# Finding the biaxial strain in the (0001) plane that gives TaWMoN3 (R3) a chosen volume per atom

For TaWMoN3 (R3), we search for the biaxial strain in the (0001) plane that brings the volume per atom to 10.57 Å³, accepting any result within 0.02 Å³. All runs use PET-MAD-S 1.6 in UPET 0.3.1. Runs are available at -1.5, -0.75, 0, +0.75 and +1.5 % and at no other settings.

A first calculation at +0.75 % returns 10.44 Å³.

The value obtained so far is too low. Since stretching a crystal usually gives it more volume, the next run uses +1.5 %, which gives 10.56 Å³.

With this result inside the tolerance, we stop after two runs.